Target density of MgIn4HgS8 (F-43m): determination of the biaxial strain in the (110) plane

Calculations with r2SCAN in the unnamed plane-wave code determine the biaxial strain in the (110) plane at which the density of MgIn4HgS8 (F-43m) comes to 4.77 g/cm³, within 0.01 g/cm³. Calculations are available only at 0, +1.5, +3 and +4.5 %.

First run: 0 %, with 4.86 g/cm³. The current value is too high. It is known that stretching a crystal usually lowers its density, so the search moves to +3 % and obtains 4.69 g/cm³. A linear estimate from the last two runs puts the target near +1.6 %. The closest setting available is +1.5 %, which gives 4.78 g/cm³. The target 4.77 g/cm³ is met within the tolerance, which ends the search after three runs.